At which share of O replaced by S does the mean nearest-neighbour distance of AlInO3 (R32) come to 1.9728 Å, within 0.0010 Å? We find out with PBEsol in the unnamed plane-wave code. We can run the calculation only at 0, 33.3, 66.7, 83.3 and 100 %.

We start at 100 %. The result is 2.4475 Å. The first run used a setting at one end of the range and gave a value that is too high. Only settings on one side remain. The next run therefore uses 66.7 %, which gives 2.1582 Å. The linear estimate from the last two runs is about 45 %. The nearest setting we can use is 33.3 %. The result is 1.9755 Å.

We are closer but not there. So we continue to 0 % and get 1.9726 Å. The result is within the tolerance, so no further run is needed. To hit 1.9728 Å exactly, the setting would be about 2.3 %, by interpolation between the runs.